The task is to find one of 9 crystals that contain titanium whose volume per atom is 10.05 Å³, within 0.30 Å³. The volume per atom is obtained from calculations with PBEsol in VASP, made for a single candidate at a time.

The table below lists the mean atomic mass, already known, for each of the candidates.

\begin{tabular}{lrr}
\hline
candidate & structure & mean atomic mass (u) \\
\hline
Ti5Pt3Si8 & Pm & 65.58 \\
ZrTi3N4 & Cmmm & 36.36 \\
TiCrH & Amm2 & 33.62 \\
TiSi & NiAs type & 37.98 \\
SrMgHfTiO6 & Pmm2 & 43.43 \\
TiCdP2 & R3m & 55.56 \\
ZrTi2O6 & Immm & 31.44 \\
TiGe3O8 & P2/m & 32.81 \\
LaTi2O6 & I-42m & 36.74 \\
\hline
\end{tabular}

In earlier results for crystals that contain titanium, the mean atomic mass and the volume per atom have mostly risen together, so that a higher mean atomic mass points to a larger volume per atom. This serves as a guide for the search.

For the first candidate, SrMgHfTiO6, the volume per atom is found to be 12.98 Å³. This is too high, so a crystal with a lower mean atomic mass comes next: ZrTi3N4, whose mean atomic mass is 36.36 u. It gives 9.97 Å³. This is the crystal that was sought, and the search ends here.